Calculations with MACE-MPA-0 in MACE, done for one candidate at a time, are used to find which of 13 crystals that contain lead has a shear modulus of 8.36 GPa, within 2.00 GPa.

The table below lists the formation energy of each candidate, taken from earlier calculations.

```
candidate           formation energy (eV/atom)
LiInPb2O6 (P-31m)                        -1.26
Li2SnPb (P4/mmm)                         -0.29
Si2Ge3Pb2C (Pmm2)                         0.35
PbS (rock salt)                          -0.54
Ge2SnPb3C2 (Pmm2)                         0.79
PbBiSbO6 (P312)                          -1.34
Ba3Zr2PbO9 (P-3m1)                       -2.87
SrPb3 (Cu3Au type)                       -0.35
BeAg2PbSe4 (I-4)                         -0.30
CaRu2PbO6 (Imm2)                         -1.50
YPbPS (P4/mmm)                           -1.01
Al8InPb3 (P-3m1)                          0.24
SnPb4Te2Se3 (R3m)                        -0.48
```

In earlier results for crystals that contain lead, those with a higher formation energy were mostly the ones with a lower shear modulus. This is used to pick the next candidate.

For LiInPb2O6, the first candidate, the result is 52.27 GPa. The next candidate, Si2Ge3Pb2C, has a higher formation energy (0.35 eV/atom), as the last result was too high. It gives 8.56 GPa. The target of 8.36 GPa is met within the tolerance by this crystal, and no further candidates are needed.